Sought is the one among 12 crystals of space group P31m whose mean nearest-neighbour distance equals 2.64 Å within 0.03 Å. Each candidate is calculated in turn with HSE06 using VASP 6.6.1.

The following table lists the known mean atomic mass of every candidate.

```
candidate,mean atomic mass (u)
Zn6TeS5,56.7
Al2GaAg3S6,53.3
MgZn3Cd2S6,53.1
Si6Ge5C,45.3
Sc6AsN5,34.6
In6AsN5,69.5
Cd5HgSe6,103.0
Al6AsN5,25.6
CdHg5Se6,132.4
AlIn2Si3C3N3,34.9
Al2InSi3C3N3,27.6
Zn6Te5S,88.5
```

Since earlier results for crystals of space group P31m show a larger mean nearest-neighbour distance mostly where the mean atomic mass is higher, the candidates are chosen with this in mind.

A first calculation, for Sc6AsN5, yields a mean nearest-neighbour distance of 2.13 Å. With the value below the target, Cd5HgSe6 is tried next for its higher mean atomic mass of 103.0 u. The result is 2.66 Å. With this crystal found, the search is complete after two runs.